The aim is to find the strain along [110] under uniaxial stress at which BaSrRu2O6 (P4/mmm) has a volume per atom of 13.06 Å³ to within 0.01 Å³. Each run is a SevenNet-0 calculation in SevenNet 0.13.0. Only -2, -1, 0, +1 and +2 % can be used as settings for the runs.

We start at -1 % and obtain 12.98 Å³.

Because stretching a crystal usually gives it more volume, a value that is too low points to +1 % as the next setting. That run gives 13.07 Å³.

This meets the target within the tolerance, which ends the search.

Interpolation between the runs puts the exact value of 13.06 Å³ at about +0.78 %.